For Si14GeSn (P-42m), the biaxial strain in the (001) plane yielding a density of 2.87 g/cm³ to within 0.01 g/cm³ is sought. PET-OMat-S calculations with UPET 0.3.1 are used for this purpose. Only the settings -1.6, -0.8, 0, +0.8 and +1.6 % were accessible to the calculations.

A value of 2.84 g/cm³ results from the initial calculation at 0 %.

Because stretching a crystal usually lowers its density and the current value was too low, -0.8 % was chosen for the next run, giving 2.87 g/cm³. The target of 2.87 g/cm³ is thus met within the tolerance, and no further runs were required.